**Reaching a target volume per atom in CrTeO6 (P4mm) by varying the pressure**

Goal: a volume per atom of 11.6 Å³ for CrTeO6 (P4mm), within 0.1 Å³, by choosing the pressure. Method: PBEsol, run in VASP. Only the settings 0, 5, 10 and 20 GPa are open to us.

First run: at 0 GPa, the result is 12.9 Å³. So far the value is too high. We know that pressure lowers the volume per atom. The search therefore moves to 5 GPa. The result is 12.5 Å³. A straight line through the last two runs reaches the target at about 16.2 GPa. The nearest available setting is 20 GPa. It gives 11.6 Å³. That result is close enough to the target of 11.6 Å³. The search stops here.